## Pressure required for a target lattice parameter c in VB2 (P6/mmm)

The aim is the pressure at which VB2 (P6/mmm) has a lattice parameter c of 2.993 Å, within 0.003 Å. Runs with r2SCAN in the unnamed code are used to find it. The available settings are limited to 0, 5, 10 and 15 GPa.

A first calculation at 0 GPa yields 3.014 Å. So far the value was too high. The next setting, 5 GPa, lies on the side indicated by the fact that pressure usually shortens the lattice parameters. Its result was 2.992 Å. The target of 2.993 Å is met within the tolerance, and the search is complete.